**A search among crystals that contain niobium for a given volume per atom**

It is asked which of 14 crystals that contain niobium has a volume per atom of 22.30 Å³, within 0.40 Å³. The volume per atom is calculated with PET-OMat-S+D3(BJ) in UPET for one candidate at a time.

The following table gives the mean atomic mass of the candidates, which is available before any calculation is made.

```
candidate   structure  mean atomic mass (u)
TaNbP2             Pc                 83.95
LaNbO4          P-4m2                 49.30
YNbO4            P2/c                 40.97
TaNbSb2            P1                129.34
Li7NbO6            R3                 16.96
NbGaO4          I-4m2                 37.77
TaNb2Bi3           Cm                165.62
TaNbP2           Imm2                 83.95
Li2NbAsO6          R3                 27.77
TaNbP2             C2                 83.95
TaNb2P3            Cm                 76.61
TaNbMo2O11        R3m                 42.78
LiNbO3           C2/m                 29.57
TaNbO5             Pm                 50.55
```

The choice is guided by a trend seen in earlier results for crystals that contain niobium: among them, a higher mean atomic mass mostly goes with a larger volume per atom.

For the first candidate, NbGaO4, the calculation gives 12.56 Å³. The value is too low. The next candidate is therefore TaNb2Bi3, whose mean atomic mass is higher, at 165.62 u, and for which 22.49 Å³ is obtained. The target of 22.30 Å³ is met within the tolerance, and the search among the crystals ends here.